Crystals that contain gallium: a search by volume per atom

Task: among 13 crystals that contain gallium, find one with a volume per atom of 23.176 Å³, within 0.600 Å³. Each candidate is calculated in turn with PBEsol in VASP. Known values of the mean atomic mass for all candidates:

| candidate | mean atomic mass (u) |
|---|---|
| Sc2Al2GaInN6 (P1) | 34.4 |
| Al3Ga2As3P2 (R3m) | 50.7 |
| AlGa2Sb3 (Cm) | 88.6 |
| GaIn3AsN3 (Amm2) | 66.4 |
| YGaRu3Bi (P-6m2) | 111.8 |
| Y3AlGa4N8 (C222) | 42.8 |
| Ga3PN2 (Imm2) | 44.7 |
| AlGa2InPN3 (Pm) | 44.3 |
| Al2Ga2SbAs2P (Ama2) | 62.0 |
| Al2GaSb2As (Imm2) | 73.7 |
| Li5GaTeN2 (P4/mmm) | 28.9 |
| Ga4Ag2As2Se3S (C2) | 76.1 |
| Ga2CdO4 (R3m) | 45.1 |

We choose by mean atomic mass. For crystals that contain gallium, a higher mean atomic mass has mostly gone with a larger volume per atom.

We begin with Y3AlGa4N8 and get 11.408 Å³. Below the target. The next candidate, Ga4Ag2As2Se3S, has a higher mean atomic mass of 76.1 u. It gives 23.249 Å³. This crystal matches the target. The search ends.